The goal is an elastic constant C44 of 23 GPa, within 3 GPa. We test 12 crystals of three elements one by one, using SevenNet-0 in SevenNet.

Known values of volume per atom from earlier calculations:

| candidate | structure | volume per atom (Å³) |
|---|---|---|
| GdYN2 | P4/mmm | 15.24 |
| AlCuO2 | P3m1 | 11.30 |
| Al4Ni3Ag | P4/mmm | 13.11 |
| NbWMo2 | Heusler | 16.49 |
| Co8Si3Ge5 | R3 | 11.85 |
| Al2CoRh | P4/mmm | 12.67 |
| Zn2TeS | P3m1 | 24.80 |
| Ca2ClF3 | R3m | 17.27 |
| ZnAl2O4 | spinel | 9.77 |
| Si7Ge3Sn2 | P3m1 | 23.31 |
| NbSiC2 | P-4m2 | 12.38 |
| Cs2IBr | P4/mmm | 47.41 |

Earlier results for crystals of three elements show that a larger volume per atom mostly goes with a lower elastic constant C44. This guides the choice.

A first calculation, for Zn2TeS, gives 12 GPa. Below the target, the search moves to a smaller volume per atom and takes Si7Ge3Sn2 (23.31 Å³). This gives 23 GPa. The tolerance is met. The search is complete after two runs.